Which of 16 crystals that contain arsenic has a shear modulus of 22.24 GPa, within 2.00 GPa? The shear modulus is calculated for one candidate at a time with PET-OMAD-S in UPET. The table below lists the volume per atom of each candidate, as known from earlier calculations.

```
candidate    structure  volume per atom (Å³)
La2SbAs         P4/mmm                31.546
Al2In3As4N         R3m                23.348
Ga3In3As2P4         Cm                23.620
Ga3InSbAs2P         Pm                24.750
GaIn4As5          Imm2                27.098
In2CuAsS2        I-4m2                23.105
Al3InAs4            Pm                24.110
AlGaIn2As4       P-42m                25.426
In8As4PN3          R3m                22.684
GaAlAs2           P3m1                22.829
HgBiAs             R3m                27.294
InAsO4          I4_1/a                11.044
B2SbAs             R3m                15.705
Cu2As           P4/nmm                13.743
GaAl3As4            Pm                22.864
In3SbAsP          P3m1                29.248
```

Among crystals that contain arsenic, a larger volume per atom has in earlier results mostly gone together with a lower shear modulus. The search draws on this tendency.

A first calculation for Ga3InSbAs2P gives a shear modulus of 31.11 GPa.

The result exceeds the target. We therefore turn to GaIn4As5, whose volume per atom of 27.098 Å³ is larger. Its value is 26.21 GPa.

By a linear estimate from the last two results, the target corresponds to a volume per atom near 29.000 Å³. The closest remaining candidate is In3SbAsP (29.248 Å³), which yields 22.59 GPa.

The tolerance is satisfied. The search ends with this crystal.